## Identification of a crystal with a given electron affinity among films with (100) faces

Among 13 films with (100) faces, we seek a crystal whose electron affinity equals 3.0 eV to within 0.1 eV. Candidates are calculated one after the other with LAK, using VASP. Structural relaxation preceded the calculations and was carried out with PBEsol.

For each candidate, the table below gives the band gap obtained in previous calculations.

| candidate | crystal structure | film | band gap (eV) |
|---|---|---|---|
| MgPbO2(100) | P4/nmm | 8.0 Å | 2.135 |
| TiO2(100) | P4_2/mnm | 13.8 Å | 2.736 |
| Al3Sb2P(100) | Imm2 | 4.2 Å | 1.988 |
| AlIn2P3(100) | I-4m2 | 8.1 Å | 1.796 |
| ZrO2(100) | P4_2/nmc | 9.0 Å | 3.549 |
| LiGaO2(100) | Pna2_1 | 13.5 Å | 2.566 |
| Si5Ge2C3(100) | C2 | 15.3 Å | 0.614 |
| Li3ICl2(100) | I4/mmm | 11.6 Å | 3.674 |
| NaNO2(100) | Imm2 | 7.1 Å | 2.898 |
| AlIn2Sb3(100) | I-4m2 | 9.1 Å | 1.008 |
| SrLaGaO4(100) | I4mm | 3.8 Å | 3.287 |
| Mg3ZnSnO5(100) | – | 9 Å, Sn at the surface | 1.086 |
| BaHCl(100) | – | 9 Å, Ba at the surface | 4.154 |

Within films with (100) faces, those with a larger band gap have in earlier results mostly shown a smaller electron affinity. The next candidate is chosen with this in mind. Starting with AlIn2Sb3(100), one obtains 3.8 eV. Too high a result calls for a larger band gap. The candidate Al3Sb2P(100), at 1.988 eV, gives 3.6 eV. The value lies above the target. Choosing a larger band gap, the next candidate is TiO2(100) at 2.736 eV, giving 5.4 eV. The rule of thumb fails for TiO2(100), whose result moved away from the target. Factors other than the band gap evidently contribute, and further candidates are examined. Being above the target, the result points to a crystal with a larger band gap. For BaHCl(100), with 4.154 eV, the calculation gives 1.0 eV. Joining the two most recent results by a straight line indicates a band gap of about 3.509 eV. Among those left, ZrO2(100) (3.549 eV) lies nearest and gives 1.9 eV. By a linear estimate, the target corresponds to a band gap of about 2.810 eV. The candidate nearest to this, NaNO2(100) at 2.898 eV, yields 3.0 eV. This crystal is therefore the one sought, and the search ends.